# Picking out one of the crystals of space group I-4m2 by its effective electron mass

Which of 11 crystals of space group I-4m2 has an effective electron mass of 0.21 mₑ, within 0.01 mₑ? We calculate the effective electron mass with PBE in FLEUR, one candidate at a time. The calculations start from crystal structures that PBEsol has already relaxed.

The table lists the band gap of every candidate, taken from earlier calculations.

```
candidate   band gap (eV)
Al2GaAs3              1.3
AlGa2N3               2.5
AlB2PN2               1.0
KNaHCl                3.8
GaB2P3                0.5
Li2LuInO4             2.6
AlIn2N3               0.6
Mg3Se2S               2.8
AlIn2AsP2             0.9
Mg4CdS5               2.7
AlGa2SbAs2            0.3
```

Among crystals of space group I-4m2, a larger band gap mostly goes with a larger effective electron mass, according to earlier results. This guides our next pick.

For Li2LuInO4, our first candidate, the effective electron mass is 0.37 mₑ. Too high. A smaller band gap should help, so we try Al2GaAs3 (1.3 eV) and get 0.10 mₑ. The result falls short, so we pick AlGa2N3, whose band gap is larger at 2.5 eV. We obtain 0.21 mₑ. This is the crystal we are looking for, so the search stops here.